## Which thickness of a film with (11-20) faces gives the wanted surface energy for TiSiC2 (P3m1)

Target: a surface energy of 2.048 J/m² for TiSiC2 (P3m1), within 0.006 J/m². The setting to vary is the thickness of a film with (11-20) faces. All runs use r2SCAN in GPAW. Only 4.9, 6.5, 8.1 and 9.7 Å can be used. Other settings are not available for runs.

At 4.9 Å, the first calculation gives 2.204 J/m². No setting lies past the one used first. That first value was too high. The search can therefore move in one direction only. It moves to 6.5 Å, which gives 2.045 J/m². This lies within the tolerance. The search took two runs.